Out of 12 crystals that contain gallium, we look for a crystal whose volume per atom comes to 10.8 Å³, allowing 0.5 Å³. Its volume per atom is computed candidate by candidate with HISS in the unnamed plane-wave code.

For each candidate, the mean atomic mass is known in advance, as shown in the following table.

| candidate | structure | mean atomic mass (u) |
|---|---|---|
| GdGaO3 | C2/m | 55 |
| Ga2Cu2Se3S | C2 | 67 |
| Sc2Ga2InN5 | C2/m | 41 |
| Al2Ga4P3N3 | P3m1 | 39 |
| GaAgO2 | R-3m | 52 |
| GaNi4Sn2Sb | I4/mmm | 83 |
| GaN | rock salt | 42 |
| AlGa2Ag3O6 | C2/m | 49 |
| GaCuSe2 | I-42d | 73 |
| AlGa2Cu3O6 | C2/m | 38 |
| AlGa2Au3O6 | C2/m | 71 |
| AlGa2Cd3Bi3Te3 | Cm | 126 |

In earlier results for crystals that contain gallium, a higher mean atomic mass has mostly been accompanied by a larger volume per atom. We use this trend to decide which of the candidates to examine.

Our first calculation is for AlGa2Au3O6, and it returns a volume per atom of 11.6 Å³.

Because the last value is too high, the next candidate should have a lower mean atomic mass. Ga2Cu2Se3S, at 67 u, is chosen and yields 21.0 Å³.

Contrary to the rule of thumb, Ga2Cu2Se3S takes us further from the target. The mean atomic mass evidently does not decide everything, and we carry on. Because the last value is too high, the next candidate should have a lower mean atomic mass. AlGa2Cu3O6, at 38 u, is chosen and yields 10.5 Å³.

This crystal is therefore the one the search was looking for.